## SiO2 (P3_221) and pressure: a step-by-step search for a wanted volume per atom

In this example we want to find the pressure at which the volume per atom of SiO2 (P3_221) comes to 9.96 Å³, within 0.20 Å³. We answer this with calculations using PBE in VASP. Only 0, 5, 10 and 20 GPa are available as settings for the runs, and any answer must be chosen from among them.

At 0 GPa, the starting point of the search, the result is 13.43 Å³. Since the result so far is too high and since pressure lowers the volume per atom, the sensible next step is 10 GPa. Running it gives 11.06 Å³.

The value moved toward the target without reaching it, so we take a further step to 20 GPa. The result is 9.92 Å³. This is close enough to 9.96 Å³ to count as a match, so no further runs are needed. In total we made three runs. For a more precise answer, interpolation between the runs puts exactly 9.96 Å³ at about 19.65 GPa.